### Finding the biaxial strain in the (0001) plane that gives HfSiC2 (P6_3mc) a desired volume per atom

To find out which biaxial strain in the (0001) plane gives HfSiC2 (P6_3mc) a volume per atom of 13.145 Å³, within 0.010 Å³, we carry out a series of PET-OMAD-S calculations in UPET. Calculations are available only at the following settings: 0, +0.5, +1 and +1.5 %.

At 0 %, the first run gives 13.057 Å³.

With the result too low, we can rely on a simple physical fact: stretching a crystal usually gives it more volume. The setting that this suggests next is +0.5 %, and it gives 13.146 Å³. With that, the target is met within the tolerance, and the search ends.